# Matching a target Debye temperature within a set of crystals that contain antimony

Which of 13 crystals that contain antimony has a Debye temperature of 104.6 K, within 10.0 K? We calculate the Debye temperature with SevenNet-l3i5 in SevenNet 0.13.0, one candidate at a time.

The table lists the mean nearest-neighbour distance for each candidate. These values come from earlier calculations.

| candidate | mean nearest-neighbour distance (Å) |
|---|---|
| TaSbO5 (C2/m) | 1.95 |
| Ga2In2SbN3 (P1) | 2.10 |
| YNiSb (half-Heusler) | 2.75 |
| AlInSbN (R3m) | 2.17 |
| LaSbO4 (Cmc2_1) | 2.06 |
| MgBiSbO6 (P4_2nm) | 2.04 |
| MgCdPb2Sb4 (I-4) | 2.89 |
| AlGa2InSb4 (Cm) | 2.71 |
| LiTi2SbS6 (R3) | 2.45 |
| GaSbTe3 (Cc) | 2.70 |
| GaIn2Sb3 (P3m1) | 2.79 |
| Na3TaSb2O9 (P-3m1) | 2.14 |
| In5Sb2As2P (Imm2) | 2.69 |

We use a trend from earlier results. In crystals that contain antimony, the Debye temperature is mostly lower when the mean nearest-neighbour distance is larger. The search begins with YNiSb, which gives 268.4 K. Too high. We move to a larger mean nearest-neighbour distance and pick MgCdPb2Sb4, whose mean nearest-neighbour distance is 2.89 Å. This gives 109.1 K. This crystal meets the target of 104.6 K. The search ends after two runs.